### Finding a crystal with a set volume per atom among crystals that contain tantalum

Using r2SCAN-L in VASP, we calculate the volume per atom of 11 crystals that contain tantalum one by one until a value of 11.31 Å³, within 0.20 Å³, turns up. The mean atomic masses of all candidates are available beforehand and listed here:

| candidate | structure | mean atomic mass (u) |
|---|---|---|
| TaV3C4 | Pm-3m | 47.7 |
| Ta2WMo3 | P4/mmm | 138.9 |
| TaCrN | P4/nmm | 82.3 |
| TaWMo4 | Cmmm | 124.8 |
| TaSi2 | Cmcm | 79.0 |
| HfTaC2 | R-3m | 95.9 |
| Ta3Ir | Pm-3n | 183.8 |
| TaO | rock salt | 98.5 |
| TiTa2Si2 | P4/mbm | 93.2 |
| TaMoCN | Pmm2 | 75.7 |
| Ta2WMoN4 | P3m1 | 87.2 |

The choice is guided by earlier results for crystals that contain tantalum, where a higher mean atomic mass mostly went along with a larger volume per atom. For TiTa2Si2, the first crystal calculated, the volume per atom is 15.39 Å³. The last value is too high. A lower mean atomic mass points to TaV3C4, at 47.7 u, which gives 9.68 Å³. Drawing a straight line through the two latest results gives a mean atomic mass of about 60.7 u. We take TaMoCN, at 75.7 u the closest of those left, and get 10.70 Å³. The result is below the target, which points to a crystal with a higher mean atomic mass. For TaCrN, with a mean atomic mass of 82.3 u, the value obtained is 11.11 Å³. This is the crystal we were looking for, so the search ends here.